Volume per atom of Cs2AlGaS4 (C2) versus biaxial strain in the (001) plane: search for a target value

Target: a volume per atom of 31.997 Å³ for Cs2AlGaS4 (C2), within 0.100 Å³. The biaxial strain in the (001) plane is varied, and each run is calculated with r2SCAN in VASP. Results can be obtained for -2.4, -1.2, 0, +1.2 and +2.4 %, but not for intermediate or other settings.

A first run at 0 % gives 31.367 Å³. As the value is too low and stretching a crystal usually gives it more volume, the next run uses +2.4 %. The result is 32.596 Å³.

A straight line through the last two runs reaches the target at about +1.2 %. The nearest available setting, +1.2 %, gives 31.979 Å³. This is within tolerance of the target, 31.997 Å³, and the search ends after three runs.